The aim is to find the share of In replaced by Ga that brings the band gap of Al2In3As4P (Cm) to 0.686 eV, within 0.030 eV. We answer this with PBE in VASP. The available settings are limited to 0, 33.3, 66.7 and 100 %.

The search begins at 0 %, which gives 0.444 eV. The result at the extreme setting lies below the target, which leaves settings on a single side. Of these, 33.3 % is the next to run, and it returns 0.518 eV. Since the previous step falls short, we proceed in the same direction to 100 %, which yields 1.002 eV. From a straight line through the two most recent runs, the target lies at roughly 56 %. At 66.7 %, the closest available setting, we find 0.688 eV. This value is within the tolerance, which ends the search.